Calculations with SevenNet-l3i5+D3(BJ) in SevenNet were used to find the biaxial strain in the (001) plane that brings the mean nearest-neighbour distance of GdBrO (P4/nmm) to 2.5541 Å within 0.0010 Å. Within this data set, the setting takes the values -3, -2, -1 and 0 % only.

The search starts at 0 %, with a result of 2.5739 Å.

Because stretching a crystal usually moves its atoms apart and the present value is too high, setting −1 % was taken next. It gave 2.5644 Å.

The last two results, connected by a straight line, meet the target at about −2.1 %. At −2 %, the closest available setting, the result is 2.5544 Å.

This value lies within the tolerance of the target, and the search stops here.